**Search among crystals that contain tungsten for a target effective hole mass**

Among 8 crystals that contain tungsten, one with an effective hole mass of 1.34 mₑ (tolerance 0.01 mₑ) is sought. Candidates are calculated one by one using vdW-DF-C09 in SIESTA 5.4.2. The crystal structures were relaxed with PBE+D3(BJ) beforehand.

The candidates and their band gaps, as obtained in earlier calculations, are listed here.

```
candidate        band gap (eV)
WMo3S8 (Pmm2)             0.74
WMoSe3S (P3m1)            0.48
W2TeSe3 (P-3m1)           0.38
WMo3S8 (Cm)               0.78
WMo3S8 (Imm2)             0.76
W4Se7S (P3m1)             0.74
WMoS4 (R3m)               0.79
WMo3SeS7 (P3m1)           0.58
```

For crystals that contain tungsten, earlier results link a larger band gap to a mostly smaller effective hole mass. The next candidate is chosen on that basis.

The search begins with WMo3S8 (Cm), for which the result is 0.66 mₑ. This is too low, so a crystal with a smaller band gap is next: WMoSe3S, with 0.48 eV. It gives 0.86 mₑ. Since the result is below target, W2TeSe3 is chosen for its smaller band gap of 0.38 eV. It gives 1.34 mₑ. The value agrees with 1.34 mₑ within tolerance, which identifies this crystal as the one being searched for.